This section finds the biaxial strain in the (100) plane at which AlNi2As (Pmc2_1) has a mean nearest-neighbour distance of 2.380 Å, within 0.001 Å. The runs use SevenNet-0 in SevenNet 0.13.0. The available runs are limited to 0, +1, +2 and +3 %.

The first setting is 0 %. It gives 2.373 Å.

So far the value is too low. It is known that stretching a crystal usually moves its atoms apart. The search therefore moves to +1 %, which gives 2.377 Å.

A straight line through the last two runs reaches the target at about +1.8 %. The nearest setting available is +2 %. It gives 2.380 Å.

The result is close enough to the target. The search took three runs.